## Adjustment of biaxial strain in the (0001) plane to set the band gap of LaCuO2 (R-3m)

Target: a band gap of 2.62 eV for LaCuO2 (R-3m), to within 0.02 eV. Variable: biaxial strain in the (0001) plane. Calculations: r2SCAN, the unnamed code. Calculations are available only at -2.4, -1.2, 0, +1.2 and +2.4 %.

Starting at 0 %, the value obtained is 2.74 eV.
Too high, and with a single point the direction is undetermined. A second run at +2.4 % yields 2.49 eV.
By a linear estimate from the two latest runs, the target lies at about +1.2 %. The run is made at +1.2 %, the nearest possible setting, and gives 2.62 eV.
This is within the tolerance of the target, and the search ends.